Finding the biaxial strain in the (0001) plane that gives HgCdTe2 (P3m1) a target mean nearest-neighbour distance

Target: a mean nearest-neighbour distance of 2.826 Å for HgCdTe2 (P3m1), within 0.001 Å. Setting varied: biaxial strain in the (0001) plane. Each run is calculated with PBEsol in VASP. The workflow accepts 0, +0.5, +1 and +1.5 % as settings and no others.

Starting at 0 %, the run returns 2.816 Å. The result is too low, and because stretching a crystal usually moves its atoms apart, the search moves to +1 %. This run gives 2.828 Å. The results at 0 % and +1 % lie on either side of the target. A run at +0.5 %, in between, gives 2.823 Å. Between +0.5 % and +1 % the result passes the target of 2.826 Å, but both values stay outside the tolerance and no further setting is available. The best result is 2.828 Å, at +1 %. A straight line through the two results reaches the target at about +0.80 %.